Calculations with MACE-MPA-0 in MACE are used to find the pressure at which the mean nearest-neighbour distance of InTe (rock salt) comes to 3.02 Å, within 0.01 Å. The runs are limited to 0, 2, 4, 6 and 8 GPa, and no other settings can be calculated.

A first run was made at 0 GPa, giving 3.15 Å. Because pressure usually brings the atoms closer together, a value that is too high indicates on which side the next setting should lie. The run is therefore made with 4 GPa. It gives 3.05 Å. According to a straight line through the last two points, the target lies at about 5.2 GPa. A run at the nearest setting, 6 GPa, yielded 3.02 Å. This agrees with the target of 3.02 Å within the tolerance. The search is therefore completed, after three runs.